Matching a wanted electron affinity within films with (110) faces

One candidate at a time, WC calculations in GPAW give the electron affinity of 8 films with (110) faces, until one reaches 5.139 eV within 0.040 eV. Each crystal structure had been relaxed with PBE beforehand. Known from earlier work, the band gap of each candidate is shown below.

| candidate | crystal structure | film | band gap (eV) |
|---|---|---|---|
| ZnTe(110) | zinc blende | 13.1 Å | 1.5 |
| BP(110) | zinc blende | 11.3 Å | 0.2 |
| InSb(110) | zinc blende | 11.7 Å | 0.5 |
| GaN(110) | zinc blende | 8.0 Å | 1.4 |
| CaSO4(110) | F-43m | 9.1 Å | 4.2 |
| GaP(110) | zinc blende | 11.7 Å | 1.2 |
| Pb2SeS(110) | P4/mmm | 12.2 Å | 1.0 |
| PbS(110) | rock salt | 8.5 Å | 1.3 |

Previous work on films with (110) faces shows that their band gaps and electron affinities mostly move in opposite directions, which guides the selection. The first candidate is PbS(110), with an electron affinity of 3.236 eV. This is too low, so a crystal with a smaller band gap is next: BP(110), with 0.2 eV. It gives 5.154 eV. This result lies within the tolerance, which identifies the crystal being searched for.